# Formation energy across crystals that contain aluminium and choice of a crystal with the wanted value

The aim is to identify, among 10 crystals that contain aluminium, one with a formation energy of -0.37 eV/atom (within 0.03 eV/atom), calculating candidates one after another with PET-OMat-S in UPET.

The mean nearest-neighbour distance of each candidate, known from earlier calculations, is listed in the following table.

| candidate | structure | mean nearest-neighbour distance (Å) |
|---|---|---|
| Al2GaN3 | I4/mmm | 2.04 |
| AlIn4Sb5 | Cm | 2.80 |
| Ti5Al4Cu | P4/mmm | 2.79 |
| Mn4Al8Co2CuAu | Fmmm | 2.55 |
| NdAl3NiPd | P6_3/mmc | 2.68 |
| AlGa2InSb4 | Pc | 2.71 |
| Sc7AlN8 | P2/m | 2.22 |
| GaAlSb2 | P3m1 | 2.69 |
| ThAl8Ni4 | I4/mmm | 2.61 |
| YAl3Ga3InN8 | Pm | 1.96 |

In earlier results for crystals that contain aluminium, a larger mean nearest-neighbour distance usually came with a higher formation energy. Candidates were selected with this in mind.

Calculation starts with Sc7AlN8, which gives -1.84 eV/atom.

Since the value is below the target, the next choice is AlIn4Sb5, whose mean nearest-neighbour distance is larger at 2.80 Å. The result is -0.11 eV/atom.

Joining the last two results by a straight line gives an estimated mean nearest-neighbour distance of about 2.71 Å, and AlGa2InSb4, with 2.71 Å, is the closest candidate left. Its result is -0.12 eV/atom.

As the value is above the target, Mn4Al8Co2CuAu is chosen next for its smaller mean nearest-neighbour distance of 2.55 Å, and it gives -0.35 eV/atom.

The search thus ends with this crystal, which meets the target within the tolerance.